### Choosing the biaxial strain in the (111) plane that gives FeSi (P2_13) a wanted strain normal to the plane

This search concerns FeSi (P2_13) and its strain normal to the plane. The target is 0.317 %, with a tolerance of 0.060 %. The setting to vary is the biaxial strain in the (111) plane, and the runs use PBE in VASP 6.6.1. We can run calculations at the following settings only: -1, -0.5, +0.5 and +1 %.

We begin with a run at +1 %. This gives -0.533 %. The current value is too low. From physics, a crystal that is stretched in a plane usually gets thinner across it. The search therefore moves to +0.5 %. This run gives -0.270 %.

By a linear estimate, the target lies at about -0.62 %. We take the nearest available setting, -0.5 %. The result is 0.280 %. The result falls inside the tolerance. The search is complete.